Screening crystals that contain germanium for a target minimum direct gap

Objective: one of 11 crystals that contain germanium with a minimum direct gap of 4.884 eV, to within 0.100 eV. Method: r2SCAN in the unnamed plane-wave code, one candidate per run.

From earlier calculations, the candidates have the following mean nearest-neighbour distances:

| candidate | structure | mean nearest-neighbour distance (Å) |
|---|---|---|
| ZrGePb2O6 | Amm2 | 1.9746 |
| GeSnO4 | Pmmm | 1.9446 |
| MgGeAs2 | Pna2_1 | 2.4685 |
| Si4GeC | P-1 | 1.9991 |
| HfGeO4 | I4_1md | 1.9085 |
| SiGeO4 | Pmn2_1 | 1.8081 |
| IrGeP | Pmn2_1 | 2.3577 |
| HfGeO4 | Cmmm | 1.9313 |
| Mg3Si2GeP6 | C2 | 2.3398 |
| TiGeO4 | P2_1/c | 1.8951 |
| Si3GeO8 | C2/m | 1.7723 |

Candidates are ordered using a trend found earlier for crystals that contain germanium, in which a larger mean nearest-neighbour distance mostly goes with a smaller minimum direct gap.

1. The search starts with Mg3Si2GeP6: 0.863 eV.
2. The result is too low. Next is a crystal with a smaller mean nearest-neighbour distance: Si3GeO8, with 1.7723 Å. It gives 4.901 eV.

The target of 4.884 eV is met by Si3GeO8, with 4.901 eV, after two runs in total.